For HfTiCN (P4/mmm), the question was which biaxial strain in the (001) plane would bring the density to 9.47 g/cm³, within 0.02 g/cm³. Runs with PBE in SIESTA were made to settle it. Only -1, 0, +1 and +2 % were open to calculation, so the answer had to be chosen from among these values.

A first run was made at +1 %. It gave 9.15 g/cm³. Given a value that was too low, and given that stretching a crystal usually lowers its density, the search moved to -1 %. The calculation returned 9.46 g/cm³. This was within the tolerance of the target, and the search ended after two runs.